Among 12 crystals of space group P-4m2, one with a band gap of 0.68 eV, within 0.07 eV, was searched for by calculating candidates one by one with PBE+D3 in VASP.

Values of the mean nearest-neighbour distance from earlier calculations are available for all candidates and are collected in the table below.

| candidate | mean nearest-neighbour distance (Å) |
|---|---|
| GaInSb2 | 2.732 |
| In2SbAs | 2.725 |
| Hg2TeS | 2.653 |
| Al2SbP | 2.479 |
| Zn2TeS | 2.441 |
| GaAlN2 | 1.912 |
| Zn2SeS | 2.372 |
| AlBP2 | 2.115 |
| Zn3CdTe2S2 | 2.495 |
| AlInAs2 | 2.524 |
| InAlSb2 | 2.732 |
| AlInP2 | 2.427 |

For crystals of space group P-4m2, earlier results indicate that the band gap is mostly smaller where the mean nearest-neighbour distance is larger. This served as a guide in the search.

With InAlSb2 as the first candidate, the band gap is 0.41 eV. The result falls short of the target. Moving to a smaller mean nearest-neighbour distance, we calculated Hg2TeS (2.653 Å) and obtained 0.00 eV. Moving away from the target, the result of Hg2TeS shows that the mean nearest-neighbour distance is not the only relevant factor. We continued with further candidates. With the value below the target, we turned to AlInP2, whose mean nearest-neighbour distance is smaller at 2.427 Å, giving 1.64 eV. Assuming a linear relation between the last two points, the target corresponds to a mean nearest-neighbour distance of roughly 2.559 Å. Among the candidates left, AlInAs2 is closest at 2.524 Å, and it yields 0.61 eV. Since its value matches the target of 0.68 eV within the tolerance, this crystal is the one that was looked for.